TaSi2Ge2C (P3m1): choice of pressure for a target lattice parameter c

For TaSi2Ge2C (P3m1), the pressure is varied until the lattice parameter c comes within 0.0050 Å of 11.5954 Å. All runs use SevenNet-0 in SevenNet 0.13.0. Runs are available only at 0, 3, 6 and 12 GPa.

First run: 11.6324 Å at 0 GPa.

A value that is too high calls for a change of setting. It is known that pressure usually shortens the lattice parameters. This points to 6 GPa. With 6 GPa, the value is 11.5974 Å. The search ends here, after two runs. The result is within the tolerance.